### Films with (100) faces screened for a target ionisation energy

Calculations with r2SCAN+D3(BJ) in GPAW 26.7.0 are used to identify which of 10 films with (100) faces has an ionisation energy of 6.188 eV, to within 0.090 eV. They are done one candidate at a time. The crystal structures had been relaxed with PBE before these calculations.

Earlier calculations give the band gap for each candidate, as shown below.

```
candidate         crystal structure    film  band gap (eV)
Al2GaP3(100)                  I-4m2   7.8 Å          1.694
CuBiSCl2(100)                  Cmcm   4.0 Å          1.842
Al3Ga2As3P2(100)               Imm2   8.0 Å          1.540
LiBeAs(100)                  P4/nmm   5.6 Å          0.781
SiGeN2O(100)                   P2_1   9.7 Å          3.317
Ga3Sb2P(100)                  I-4m2   4.2 Å          0.836
NaLiC2(100)                    Imm2   8.1 Å          4.001
Al3AsP2(100)                 Pmn2_1   3.9 Å          2.491
Al2GaP2N(100)                 I-4m2   7.3 Å          1.262
Ga2O3(100)                     C2/m  12.1 Å          2.593
```

Since earlier results for films with (100) faces show that a larger band gap mostly comes with a higher ionisation energy, the candidates are chosen with this in mind.

Starting with Al3Ga2As3P2(100), the ionisation energy is found to be 5.647 eV. This is too low, so a crystal with a larger band gap is chosen next: CuBiSCl2(100), with a band gap of 1.842 eV. It gives 6.212 eV. With this value the target of 6.188 eV is met within the tolerance, and this crystal is taken as the one sought.